**A target effective electron mass among crystals that contain tellurium**

The search covers 13 crystals that contain tellurium. The goal is an effective electron mass within 0.020 mₑ of 0.201 mₑ, computed with r2SCAN in VASP for one candidate after another.

Earlier calculations give the minimum direct gap of each candidate:

```
candidate     structure  minimum direct gap (eV)
Cd3PbTe4            R3m                     1.36
Ge5Te4S              Cm                     0.81
GaBiTeO6           P312                     3.00
KIn3Sb2Te2        P-4m2                     0.44
Mg2Cd3Hg3Te8       P222                     0.87
Mg3HgTe2S2         P3m1                     0.99
ZnInAgTe3            Cm                     0.53
CaCu2GeTe4        I-42m                     0.93
CaTeO4           I4_1/a                     2.93
Sr2WTeO8            I-4                     3.75
Cs2Te3           Cmc2_1                     0.90
ZrGeTe4          Cmc2_1                     0.70
K6ZnTe4          P6_3mc                     1.99
```

The choice follows a trend from earlier results for crystals that contain tellurium: where the minimum direct gap is larger, the effective electron mass is mostly larger as well.

We begin with Sr2WTeO8. Its effective electron mass comes out as 1.021 mₑ.

This is too high, so the next candidate has a smaller minimum direct gap: KIn3Sb2Te2, at 0.44 eV. It gives 0.082 mₑ.

A linear estimate from the last two results places the target near a minimum direct gap of 0.86 eV. The closest candidate left is Mg2Cd3Hg3Te8, at 0.87 eV, which yields 0.082 mₑ.

The value is too low. Moving to a larger minimum direct gap, we take Cd3PbTe4, whose minimum direct gap is 1.36 eV, and obtain 0.189 mₑ.

With this result, the crystal fits the target of 0.201 mₑ, and no further candidates are needed. The search took four runs.